Candidates are drawn from 11 crystals that contain phosphorus, and for each in turn the minimum direct gap is calculated with TPSS in VASP. The aim is a value of 1.5 eV, within 0.2 eV. Structural relaxation had been carried out earlier with PBE.

For all candidates the mean atomic mass is available in advance:

\begin{tabular}{lr}
\hline
candidate & mean atomic mass (u) \\
\hline
Si2P2O (Cmc2\_1) & 27 \\
Al2In2SbAs2P (Pmm2) & 73 \\
Al2In3Sb3P2 (Imm2) & 83 \\
Li3PO4 (Pmn2\_1) & 14 \\
Al2GaInP4 (Pm) & 45 \\
CsP4F13 (I-4) & 28 \\
AlIn5P6 (Cm) & 66 \\
Li2TaPO6 (R3) & 32 \\
AlIn4AsP4 (Cm) & 69 \\
AlIn4SbP4 (Cm) & 73 \\
Al2Ga2InP5 (Imm2) & 46 \\
\hline
\end{tabular}

For crystals that contain phosphorus, earlier calculations indicate that the minimum direct gap is mostly smaller where the mean atomic mass is higher. The selection of candidates follows this trend. The first calculation, for AlIn5P6, yields 1.0 eV. The value lies below the target, so Al2Ga2InP5, whose mean atomic mass of 46 u is lower, is calculated next, giving 1.5 eV. This crystal meets the target within the tolerance and is the one sought, found after two runs.